Which of 12 single layers that contain sulfur has an energy above the bulk of 0.42 J/m², within 0.02 J/m²? We calculate energy above the bulk for one candidate at a time, at the vdW-DF-cx level with SIESTA 5.4.2.

As a starting point, the table below gives the mean nearest-neighbour distance of each candidate from earlier calculations.

```
candidate  mean nearest-neighbour distance (Å)
WSeS                                    2.4678
Zn2In2S5                                2.4169
Al2CuS4                                 2.2765
VSnS4                                   2.4158
YBi2SbS6                                2.7018
WMoS4                                   2.4125
HfS2                                    2.5416
SnTeS                                   2.7585
In4TeSeS2                               2.6114
PtSnS4                                  2.4428
Ge2SeS                                  2.4987
Sc2Ge2S5                                2.5994
```

Earlier results for single layers that contain sulfur indicate that those with a larger mean nearest-neighbour distance mostly have a lower energy above the bulk, which is used to guide the search.

We begin with Zn2In2S5, obtaining 0.90 J/m². Since the value is too high, SnTeS is tried next, having a larger mean nearest-neighbour distance of 2.7585 Å. It yields 0.42 J/m². This crystal is the one sought, and the search ends after two runs.